We ask at which share of Si replaced by Ge the lattice parameter a of RuSi (P2_13) reaches 4.69 Å, within 0.01 Å. PBEsol calculations in the unnamed code answer this. Calculations are available only at 0, 25, 50, 87.5 and 100 %.

At 50 %, the result is 4.76 Å. This exceeds the target. A single run gives no direction. At 100 %, the result is 4.83 Å.

The last two runs suggest, by a straight line, about 0 %. The closest setting we can use is 0 %. It yields 4.69 Å. It matches the target of 4.69 Å within the tolerance. No further runs are needed.